## Screening crystals that contain nitrogen by band gap

The task is to find, among 14 crystals that contain nitrogen, one with a band gap of 2.30 eV within 0.07 eV. Candidates are calculated one after another using PBE in SIESTA 5.4.2. Before these calculations, all structures were relaxed using PBEsol. The mean atomic mass needs no calculation, as it is known for all candidates. It is shown in the table below.

| candidate | structure | mean atomic mass (u) |
|---|---|---|
| YAl2InN4 | R3m | 39.2 |
| Y3GaN4 | P3m1 | 49.1 |
| InAlN2 | P-4m2 | 42.5 |
| Sc3GaN4 | P-3m1 | 32.6 |
| Na2NbNO6 | R32 | 24.9 |
| TiN | rock salt | 30.9 |
| ZrHf2W3N6 | P3 | 90.3 |
| Li4PC2N3 | Amm2 | 12.5 |
| Cr2MoN3 | P-3m1 | 40.3 |
| Sc3AlN4 | P-6m2 | 27.2 |
| Ti2CN | C2/m | 30.4 |
| HfWN2 | P-6 | 97.6 |
| Sc2AlGaN4 | Cm | 30.3 |
| CrMo2N3 | Cmc2_1 | 47.7 |

Among crystals that contain nitrogen, a higher mean atomic mass has mostly gone with a smaller band gap in earlier results. This helps us decide which candidate to try. First, Cr2MoN3 is calculated, giving a band gap of 0.00 eV. Too low. A lower mean atomic mass should help, so Li4PC2N3 is next, with a mean atomic mass of 12.5 u. It gives 2.29 eV. This is the crystal we were looking for, so the search stops here.